Searching point defects in crystals that contain zinc for a chosen maximum gap near the Fermi level

There are 11 point defects in crystals that contain zinc to choose from. We want one whose maximum gap near the Fermi level is 1.4 eV, to within 0.1 eV. The maximum gap near the Fermi level is calculated for each candidate in turn, with Quantum ESPRESSO 7.5 at the PBE level. The table below shows the change in volume per atom for each candidate. These values come from earlier calculations.

```
candidate  crystal structure                                                                defect  change in volume (%)
CsLaZnTe3               Cmcm                                                                25% Al                  1.10
MgZn3O4                P-43m                                                              8.33% Cu                 −0.30
ZnF2                  rutile                       25% Ag, +1.6% biaxial strain in the (001) plane                  5.09
Zn4TeS3                P-43m                                             I-doped, cell of 32 atoms                  1.11
ZnS                   P6_3mc                                                              6.25% Al                  1.36
InGaZnO4                 R3m                                                                25% Si                 −0.36
MgZnO2                   R3m                                            Ni-doped, cell of 28 atoms                 −0.23
Zn2SeS                   R3m                                            Cl-doped, cell of 28 atoms                  2.03
ZnO                 wurtzite                                             N-doped, cell of 36 atoms                 −0.03
TiZnO3                   R-3                                            Sb-doped, cell of 40 atoms                  2.18
ZnSiN2                   R3m  Al-doped, −1.6% biaxial strain in the (0001) plane, cell of 28 atoms                  0.29
```

The choice is guided by earlier results for point defects in crystals that contain zinc. They show that a larger change in volume per atom mostly comes with a larger maximum gap near the Fermi level. First up is ZnS with 6.25% Al, with a maximum gap near the Fermi level of 1.9 eV. Since the value is too high, we look for a smaller change in volume per atom. N-doped ZnO has −0.03 %. It gives 0.6 eV. The last two results suggest, by a straight line, a change in volume per atom of about 0.83 %. Among those left, CsLaZnTe3 with 25% Al is nearest with 1.10 %. It yields 1.4 eV. This is the crystal the search was after. It took three runs to find it.